## Share of Li replaced by Na needed for a given maximum zone-centre vibration frequency in Li2Se (antifluorite)

Which share of Li replaced by Na gives Li2Se (antifluorite) a maximum zone-centre vibration frequency of 269.35 cm⁻¹, within 10.00 cm⁻¹? Runs with PBEsol in GPAW 26.7.0 settle it. Calculations can be done at 0, 12.5, 50, 87.5 and 100 % and at no other setting.

A run at 0 % yields 463.78 cm⁻¹. Starting at the extreme setting left a value that is too high. Every remaining setting lies on one side. The next run uses 50 % and gives 334.52 cm⁻¹. A straight line through the two latest runs points to about 75 %. The run at 87.5 %, closest to it, gives 264.55 cm⁻¹. This meets the target of 269.35 cm⁻¹ within the tolerance, and the search ends after three runs.